Question: at which strain along [11-20] under uniaxial stress does the volume per atom of SiGe2Sn (P3m1) reach 25.34 Å³, within 0.04 Å³? Calculations with r2SCAN in the unnamed plane-wave code answer it. We can run at -2.4, -1.2, 0, +1.2 and +2.4 % only.

A first run at +1.2 % yields 25.19 Å³. Stretching a crystal usually gives it more volume. With the current value too low, the next setting is +2.4 %, which yields 25.36 Å³. That is close enough to the target of 25.34 Å³, and the search stops after two runs.